### Choice of strain along [111] under uniaxial stress for a target band gap in SiO2 (Fd-3m)

The strain along [111] under uniaxial stress at which the band gap of SiO2 (Fd-3m) equals 5.107 eV, to within 0.020 eV, is found by calculations in VASP with PBEsol. The set of settings for which results can be obtained is limited to 0, +1.5, +3 and +4.5 %.

First run: 0 %, result 5.474 eV. The first run, made at the end of the available range, gave too high a value. This leaves the settings on one side only. Of these, +1.5 % is next, and it yields 5.376 eV.

From the last two runs, a straight line puts the target near +5.6 %. Taking the closest setting, +4.5 %, gives 5.095 eV. The deviation from the target 5.107 eV is within the tolerance. The search ends here.

The runs described above are listed below in the order in which they were made.

```
strain (%)  band gap (eV)
0                   5.474
1.5                 5.376
4.5                 5.095
```